Using VASP 6.6.1 with PBE, we calculate the change in volume per atom of 12 mercury-doped crystals one at a time, until one reaches −3.771 % within 0.090 %. Earlier calculations provide the distance to the site's neighbours of every candidate, which we collect here.

| candidate | crystal structure | defect | mean distance to neighbours (Å) |
|---|---|---|---|
| Al2PN | P3m1 | Hg-doped, cell of 36 atoms | 2.4806 |
| Y2ScInN4 | I-4m2 | Hg-doped, cell of 32 atoms | 2.4799 |
| AlGa5As6 | P3m1 | Hg-doped, cell of 36 atoms | 2.6295 |
| AlGa2Sb3 | P3m1 | Hg-doped, cell of 36 atoms | 2.8030 |
| AlGaBAs3 | P3m1 | Hg-doped, cell of 36 atoms | 2.5719 |
| ZrAl3 | I4/mmm | Hg-doped, cell of 36 atoms | 2.9716 |
| Ba3Na2SrLi2H12 | P-4m2 | Hg-doped, cell of 40 atoms | 2.0067 |
| GaN | zinc blende | Hg-doped, cell of 32 atoms | 2.2386 |
| GaSb | R3m | Hg-doped, −1.5% biaxial strain in the (111) plane, cell of 32 atoms | 2.7641 |
| InBr | Cmcm | Hg-doped, cell of 24 atoms | 3.3645 |
| Sc3Al2InN6 | P3m1 | Hg-doped, cell of 36 atoms | 2.2773 |
| CsKScAgCl6 | F-43m | Hg-doped, cell of 40 atoms | 2.8395 |

Earlier results for mercury-doped crystals show that those with a larger distance to the site's neighbours mostly have a smaller change in volume per atom. We use this to guide the choice of candidates.

The calculation for Hg-doped ZrAl3 comes first and gives 0.886 %.

That lies above the target, so we look for a larger distance to the site's neighbours. The choice is Hg-doped InBr, whose distance to the site's neighbours is 3.3645 Å, and the result is −3.708 %.

That matches the target of −3.771 %, so this is the crystal we wanted, and the search is complete after two runs.